In this example we want to find the share of Sr replaced by Ca at which the lattice parameter a of SrPb3 (Cu3Au type) comes to 4.9669 Å, within 0.0050 Å. We answer this with calculations using r2SCAN in VASP. Only 0, 25, 50, 75 and 100 % are available as settings for the runs, and any answer must be chosen from among them.

The first run is made at 100 % and gives a value of 4.9238 Å. Since the first run sat at the edge of the available settings and its value was too low, all remaining candidates lie on one side. Of these, 75 % comes next, and it gives 4.9472 Å. Using a straight line through the last two points, we estimate that the target lies at about 54 %. The run at 50 %, the nearest available setting, yields 4.9702 Å. This is close enough to 4.9669 Å to count as a match, so no further runs are needed. In total we made three runs.